We want the strain along [0001] under uniaxial stress that brings the volume per atom of Zn4TeSeS2 (P3m1) to 22.26 Å³, with a tolerance of 0.02 Å³. To find it, we run calculations with SevenNet-0+D3(BJ) in SevenNet at several settings. The available settings are limited to -2, -1, 0, +1 and +2 %.

The first run, at 0 %, gives 22.42 Å³. So far the result is too high. Here it helps that stretching a crystal usually gives it more volume. Following that, we move to -1 %, which gives 22.33 Å³. Using a linear estimate through the last two points gives about -1.8 %. The nearest setting is -2 %, and there the value is 22.25 Å³. We are within the tolerance now, and the search stops.